We seek, among 10 films with (001) faces, one with an ionisation energy of 7.3 eV (tolerance 0.1 eV). Candidates are calculated one by one with PW91 in SIESTA 5.4.2. All structures were first relaxed using PBEsol.

The following table lists the band gap for each candidate, taken from earlier calculations.

```
candidate	crystal structure	film	band gap (eV)
MnO2(001)	Pnma	4.6 Å	0.6
HfO2(001)	P2_1/c	7.8 Å	4.2
HfSO(001)	P2_13	5.7 Å	2.6
Al2Si2O7(001)	–	9 Å, Al at the surface	4.9
MgGeO3(001)	C2/c	10.2 Å	2.6
NaClO4(001)	Cmcm	10.7 Å	5.7
AlGaSi2O7(001)	–	9 Å, Ga at the surface	4.2
ScN(001)	rock salt	4.5 Å	0.5
TiO2(001)	C2/m	18.8 Å	2.5
K3SbS4(001)	I-43m	7.7 Å	2.3
```

Among films with (001) faces, a larger band gap has mostly gone with a higher ionisation energy in earlier results, and we use this to choose.

Candidate 1 is ScN(001), with an ionisation energy of 3.1 eV.

Since the value falls short of the target, we choose a larger band gap: NaClO4(001) (5.7 eV), which gives 7.3 eV.

This crystal therefore meets the requirement, which ends the search.